Ni2Cu3 (C2/m): finding the biaxial strain in the (001) plane that gives the wanted volume per atom

For Ni2Cu3 (C2/m), which biaxial strain in the (001) plane gives a volume per atom of 10.367 Å³? A result within 0.020 Å³ counts. We find out with LDA in SIESTA 5.4.2. Pick from -4.5, -3, -1.5 and 0 %. Those are the only settings we can run.

Our first setting is -3 %. It gives 10.220 Å³. With the value too low, we look to what we know: stretching a crystal usually gives it more volume. This points to -1.5 %, which gives 10.357 Å³. That is within the tolerance, so the search stops here.